**Finding a crystal with a chosen effective electron mass among crystals that contain zinc**

Using PBE calculations in SIESTA 5.4.2, one crystal at a time, we look among 11 crystals that contain zinc for an effective electron mass of 0.323 mₑ, within 0.010 mₑ. The minimum direct gap of every candidate is already known from earlier calculations, and the values are collected in the following table.

| candidate | structure | minimum direct gap (eV) |
|---|---|---|
| Zn3HgSe4 | P3m1 | 0.4 |
| Ca2Zn3O5 | Immm | 1.5 |
| Zn2SiO4 | I-42d | 2.8 |
| ZnCd3Hg2Te6 | P3m1 | 0.3 |
| CdZnS2 | P3m1 | 1.5 |
| MgZnO2 | Pmn2_1 | 1.9 |
| Zn6TeS5 | Cm | 1.0 |
| ZnHgPb6Se8 | P2/m | 0.9 |
| MgZnSnO3 | P3m1 | 1.2 |
| Mg2Zn5CdO8 | R3m | 0.4 |
| ZnHg2Pb3Te6 | P3m1 | 0.5 |

Among crystals that contain zinc, earlier results show that a larger minimum direct gap mostly goes with a larger effective electron mass. This trend helps us decide which candidate to try next.

For Zn6TeS5, our first candidate, the result is 0.159 mₑ.

The value lies below the target, so the next candidate should have a larger minimum direct gap. We take MgZnO2, with 1.9 eV, and obtain 0.263 mₑ.

We are below the target and therefore move to a larger minimum direct gap. For Zn2SiO4, at 2.8 eV, we find 0.321 mₑ.

We have therefore found the crystal we were looking for, after three runs in total.